## Identifying a crystal with the required substitution energy among germanium-doped crystals

The aim is to identify which of 12 germanium-doped crystals has a substitution energy of 0.62 eV, within 0.10 eV. The substitution energy is calculated for one candidate at a time, using PET-OMat-S in UPET.

Earlier calculations provide the change in volume per atom for every candidate, as summarised in the following table.

| candidate | crystal structure | defect | change in volume (%) |
|---|---|---|---|
| Na3BP2 | P2_1/c | Ge-doped, cell of 24 atoms | 1.7 |
| Mg2CuAgAs2 | P-4m2 | Ge-doped, cell of 24 atoms | 0.1 |
| GaAlN2 | P-4m2 | Ge-doped, cell of 32 atoms | 5.6 |
| Ti2SbP | P6_3/mmc | Ge-doped, cell of 32 atoms | −1.1 |
| ScAlN2 | Cm | Ge-doped, cell of 36 atoms | 0.6 |
| In3SbAs2 | P3m1 | Ge-doped, cell of 24 atoms | −1.9 |
| La2FeCoSi2 | P-4m2 | Ge-doped, cell of 24 atoms | 0.7 |
| Al3Cu2 | P-3m1 | Ge-doped, +1.6% biaxial strain in the (0001) plane, cell of 45 atoms | 0.3 |
| AlInO3 | R32 | Ge-doped, cell of 40 atoms | −1.5 |
| TiAl6W | C2/m | Ge-doped, cell of 24 atoms | 0.1 |
| FeNiAs4 | R-3m | Ge-doped, cell of 24 atoms | −0.1 |
| Ca2In2O5 | Ima2 | Ge-doped, cell of 36 atoms | −0.8 |

In earlier results for germanium-doped crystals, those with a larger change in volume per atom have mostly shown a higher substitution energy. The search makes use of this relation when selecting candidates.

For Ge-doped GaAlN2, the first crystal considered, the calculation gives 6.32 eV.

This is too high, so a crystal with a smaller change in volume per atom is chosen next: Ge-doped Ca2In2O5, with a change in volume per atom of −0.8 %. It gives −0.21 eV.

As the result is too low, a candidate with a larger change in volume per atom is taken next. For Ge-doped Mg2CuAgAs2 (0.1 %), the calculation gives 0.55 eV.

The value agrees with the target of 0.62 eV within the tolerance, so this crystal is the one being looked for.